**Biaxial strain in the (0001) plane required for a target minimum direct gap in La2LuYO6 (P3m1)**

Calculations with PBEsol in VASP 6.6.1 were used to find the biaxial strain in the (0001) plane at which the minimum direct gap of La2LuYO6 (P3m1) came to 4.253 eV, to within 0.005 eV. Runs were available for -2.25, -1.5, -0.75 and 0 %, and only for these.

The search began at -0.75 %, which gave 4.220 eV.

Since the result was too low and a single run gave no direction, a second run followed at 0 %. The result was 4.188 eV.

Taking a straight line through the previous two runs, the target lay at about -1.52 %. -1.5 % was the nearest setting available and gave 4.255 eV.

With this the target of 4.253 eV was met within the tolerance, and the search stopped.